The task was to find which of 10 crystals that contain silver had a formation energy of −1.1709 eV/atom, within 0.0200 eV/atom. The formation energy was calculated with r2SCAN in VASP 6.6.1 for one candidate at a time.

Earlier calculations had given the mean nearest-neighbour distance for every candidate. The values were as follows.

| candidate | structure | mean nearest-neighbour distance (Å) |
|---|---|---|
| Ag2AuSn3 | P6_3/mmc | 2.823 |
| Ag5I4F | I4/mmm | 2.667 |
| Ag3As | Pmm2 | 2.873 |
| Cu3AgBr4 | P-43m | 2.489 |
| CuAgP2Se2 | Pmc2_1 | 2.266 |
| InAg3Au3Sn | P-6m2 | 2.924 |
| Ag2Au | C2/c | 2.903 |
| Ga2Cd4AgAuO8 | C2 | 1.996 |
| InAg2Au | P4/mmm | 2.900 |
| Ag4TeSeS4 | Cm | 2.617 |

For crystals that contain silver, earlier results had shown that the mean nearest-neighbour distance and the formation energy mostly rose together, with a larger mean nearest-neighbour distance giving a higher formation energy. We relied on this when choosing.

First, Ag2AuSn3 was calculated, giving a formation energy of −0.0029 eV/atom.

With the result too high, we chose Ga2Cd4AgAuO8, whose mean nearest-neighbour distance of 1.996 Å was smaller. Its calculation gave −1.1601 eV/atom.

This was the crystal in question, found after two runs.